At which biaxial strain in the (0001) plane does the strain normal to the plane of ScGa2InO6 (R3) come to 0.61 %, within 0.10 %? The question is addressed by calculations with r2SCAN, carried out in VASP. Calculations are available only at -1.5, -0.75, +0.75 and +1.5 %, so the question can be answered only for these settings.

The first run, at +1.5 %, gives -1.31 %. As the result is too low and a crystal that is stretched in a plane usually gets thinner across it, the search moves to +0.75 %. That run gives -0.68 %. From a straight line through the latest two points, the target is expected at about -0.79 %. The next run therefore uses -0.75 %, the closest available setting, and yields 0.65 %. This lies within the tolerance, and the search ends.

Listed in the table that follows are all of the runs discussed above, from first to last.

| strain (%) | normal strain (%) |
|---|---|
| 1.5 | -1.31 |
| 0.75 | -0.68 |
| -0.75 | 0.65 |